For HfSiO4 (P2), the share of Hf replaced by Zr giving a lattice parameter a of 5.8588 Å (within 0.0010 Å) is determined by a series of PBEsol runs in the unnamed code. Calculations are available for 0, 33.3, 66.7 and 100 % only.

Starting at 0 %, a value of 5.8533 Å is obtained. Since the value at the extreme setting was already too low, the search is limited to the settings on one side. 66.7 % is tried next and gives 5.8675 Å. A linear estimate from the last two runs places the target at about 26 %, so the nearest available setting, 33.3 %, is used. It gives 5.8584 Å. This is within the tolerance, and the search is ended.